**Adjusting pressure to reach a target volume per atom in ZrTi2Pb3O9 (Cmmm)**

Calculations at the MACE-MPA-0 level in MACE 0.3.16 are used here to find at which pressure the volume per atom of ZrTi2Pb3O9 (Cmmm) equals 13.5 Å³, within 0.1 Å³. We can run the calculations at 0, 2, 4, 6 and 8 GPa, and at no other settings.

At 4 GPa, the first result is 13.1 Å³.

The value so far is too low. Because pressure lowers the volume per atom, the next run uses 0 GPa, which gives 13.4 Å³. That is close enough to 13.5 Å³, and the search stops after two runs.